At what pressure does the band gap of KYSn2O6 (Amm2) reach 1.93 eV, to within 0.03 eV? We answer this with calculations using LDA in Quantum ESPRESSO 7.5. The crystal structures had been relaxed with r2SCAN before these calculations were carried out. The runs are restricted to 0, 2.5, 5 and 7.5 GPa, and no other settings can be used.

We start at 0 GPa, which gives 1.40 eV. At the extreme setting the value is too low. With no setting further out to try, the search has to continue on the opposite side, and 5 GPa is the next candidate. Its result is 1.76 eV. From a straight line through the two most recent points, the target lies near 7.4 GPa. At 7.5 GPa, the nearest available setting, the result is 1.92 eV. This result is close enough to the target, so no further runs are needed.